Here there are 14 films with (11-20) faces, and the goal is the one whose surface energy comes to 2.77 J/m², within 0.10 J/m². Each candidate is calculated separately with PBEsol, using VASP. The earlier calculations give us the mean nearest-neighbour distance of every candidate, as the table shows:

```
candidate          crystal structure   film  mean nearest-neighbour distance (Å)
Al2Ni(11-20)                   P-3m1  5.6 Å                               2.3607
NiTeSe(11-20)                   P3m1  5.5 Å                               2.3584
ZnCd2Te2Se(11-20)               P3m1  4.4 Å                               2.5731
TiMoC(11-20)                    P3m1  7.5 Å                               2.0424
KNaF2(11-20)                    R-3m  3.5 Å                               2.2423
ZrMoN2(11-20)                  P-6m2  4.4 Å                               2.0844
Cu3Au(11-20)                    R-3m  5.4 Å                               2.4558
HgS(11-20)                  wurtzite  8.3 Å                               2.4773
HfSiC2(11-20)                   P3m1  6.7 Å                               1.9025
InCuO2(11-20)                   R-3m  9.9 Å                               1.8990
TaC(11-20)                   WC type  6.0 Å                               2.1092
CrB2(11-20)                   P6/mmm  5.9 Å                               1.8626
InAu2SnBi2(11-20)                R3m  7.1 Å                               2.8443
TaSnS2(11-20)               P6_3/mmc  6.6 Å                               2.4834
```

So, going by earlier results for films with (11-20) faces, a larger mean nearest-neighbour distance mostly means a lower surface energy, and that is how the candidate is chosen.

First up is ZnCd2Te2Se(11-20), which gives 0.25 J/m². Since that is too low, CrB2(11-20), with a smaller mean nearest-neighbour distance of 1.8626 Å, is next. Result: 2.76 J/m². So the search stops here, since this crystal is the one we were after, found after two runs.